**Searching crystals that contain sulfur for a chosen minimum direct gap**

Which of 10 crystals that contain sulfur has a minimum direct gap of 0.900 eV, within 0.050 eV? To answer this, we calculate the minimum direct gap with LDA in GPAW 26.7.0 with local orbitals, one candidate at a time.

We start from the mean atomic mass, which is known for all candidates. It is listed here:

```
candidate  structure  mean atomic mass (u)
Mg2ZnSeS2         Cm                  42.8
ZnPb2SeS2         Cm                 103.8
ZnPbS2           R3m                  84.2
CdPbS2           R3m                  95.9
ZnSn2SeS2         Cm                  74.3
ZnCd2SeS2         Cm                  72.2
HgPbS2           R3m                 118.0
ZnAlInS4         I-4                  47.9
ZnAlBiS4         I-4                  61.4
GaInS3            Cm                  56.1
```

Since earlier results for crystals that contain sulfur show that a higher mean atomic mass mostly goes with a smaller minimum direct gap, we can use the mean atomic mass to guide the choice.

1. For the first candidate, ZnSn2SeS2, the minimum direct gap is 0.803 eV.
2. That is too low, so the next candidate should have a lower mean atomic mass: ZnCd2SeS2, at 72.2 u. It gives 0.884 eV.

This matches the target within the tolerance, so this crystal is the one we were looking for.